# Identifying a crystal with a specified minimum direct gap among films that contain gallium

Which of 10 films that contain gallium has a minimum direct gap of 1.82 eV, to within 0.04 eV? To answer this, candidates are calculated one after another with r2SCAN, using VASP.

For each candidate, the mean nearest-neighbour distance has been determined in earlier calculations. These values are as follows.

| candidate | crystal structure | film | mean nearest-neighbour distance (Å) |
|---|---|---|---|
| GaIn4As5(11-20) | R3m | 6.4 Å | 2.58 |
| GaInAs2(100) | Pmn2_1 | 4.1 Å | 2.45 |
| GaInSb2(11-20) | R3m | 6.7 Å | 2.70 |
| Al2GaAs3(010) | Imm2 | 18.3 Å | 2.44 |
| Al2GaSb2As(010) | Imm2 | 19.1 Å | 2.53 |
| Al3GaBiAs3(11-20) | R3m | 10.3 Å | 2.48 |
| Ga3InAs2P2(010) | Cm | 8.0 Å | 2.39 |
| AlGa2P3(100) | C2 | 11.6 Å | 2.34 |
| GaAgO2(11-20) | R-3m | 7.5 Å | 1.95 |
| AgGaS2(110) | I-42d | 4.1 Å | 2.27 |

For films that contain gallium, a larger mean nearest-neighbour distance has mostly been accompanied by a smaller minimum direct gap in earlier results. This relation is used to direct the search. The search started from Al3GaBiAs3(11-20), for which the calculated minimum direct gap is 1.06 eV. The last result is too low, so a crystal with a smaller mean nearest-neighbour distance was taken next: AgGaS2(110), with a mean nearest-neighbour distance of 2.27 Å. It gave 3.10 eV. A linear estimate from the last two results suggests a mean nearest-neighbour distance of roughly 2.40 Å. The closest remaining candidate is Ga3InAs2P2(010), with 2.39 Å, whose calculation yielded 1.82 eV. This crystal meets the requirement, and the search is accordingly closed.